## Search over biaxial strain in its plane for the target band gap of ZnCl2 (single layer)

Objective: find the biaxial strain in its plane at which the band gap of ZnCl2 (single layer) reaches 4.40 eV, within 0.01 eV. Method: PBE calculations in Quantum ESPRESSO. Only the settings -2, -1, 0, +1 and +2 % can be run.

Starting at 0 %, the calculation gives 4.47 eV. Too high. To establish the direction, the next run is at −2 %, which gives 4.57 eV. The last two runs, joined by a straight line, give an estimate of about +1.4 %. The next run is at +1 %, the nearest setting available, and gives 4.41 eV. 4.41 eV at +1 % is within tolerance. The search is complete.